Mean nearest-neighbour distance of Na3Ag2Cl5 (C2/m) as a function of thickness of a film with (100) faces

Target for Na3Ag2Cl5 (C2/m): mean nearest-neighbour distance of 2.686 Å, tolerance 0.008 Å. The setting varied is thickness of a film with (100) faces. Calculations use SevenNet-l3i5+D3(BJ) in SevenNet 0.13.0. Runs are possible only at 5.7, 11.5, 17.2 and 22.9 Å.

The first calculation, at 17.2 Å, returns 2.664 Å.

Too low, and the direction is not yet known. Second run at 22.9 Å: 2.684 Å. The target is met within tolerance after two runs. No further runs.